## Crystals of space group P-3m1 that contain nickel and the search for a wanted maximum zone-centre phonon frequency without LO shift

Among 9 crystals of space group P-3m1 that contain nickel, we seek a maximum zone-centre phonon frequency without LO shift of 241.9 cm⁻¹, allowing a deviation of 7.0 cm⁻¹. Calculations with PBEsol in VASP 6.6.1 proceed one candidate at a time.

The table below lists the volume per atom for every candidate, taken from earlier calculations.

\begin{tabular}{lr}
\hline
candidate & volume per atom (Å³) \\
\hline
Al3Ni2Ru & 12.27 \\
Ni2Pt & 12.28 \\
FeNiSe2 & 14.30 \\
Ni2Pt3 & 14.22 \\
Al3Ni2 & 13.49 \\
MgNi2O3 & 9.06 \\
Ga3Ni2 & 13.50 \\
NiAgSn2 & 19.31 \\
NiPdBi2 & 20.52 \\
\hline
\end{tabular}

The choice of the next candidate follows a trend seen in earlier results for crystals of space group P-3m1 that contain nickel: a larger volume per atom mostly comes with a lower maximum zone-centre phonon frequency without LO shift.

We take FeNiSe2 first and obtain a maximum zone-centre phonon frequency without LO shift of 231.5 cm⁻¹.

This result is too low, so we turn to a crystal with a smaller volume per atom: Ga3Ni2, whose volume per atom is 13.50 Å³. It gives 272.5 cm⁻¹.

A straight line through the last two results puts the target at a volume per atom of about 14.10 Å³. Among the remaining candidates, Ni2Pt3 comes nearest (14.22 Å³), and it gives 268.0 cm⁻¹.

After three runs, the search ends without a match. The results so far, together with the rule that guides the search, place the wanted crystal at a volume per atom between 14.22 Å³ and 14.30 Å³, but none of the untried candidates falls in that range. The closest result belongs to FeNiSe2, at 231.5 cm⁻¹.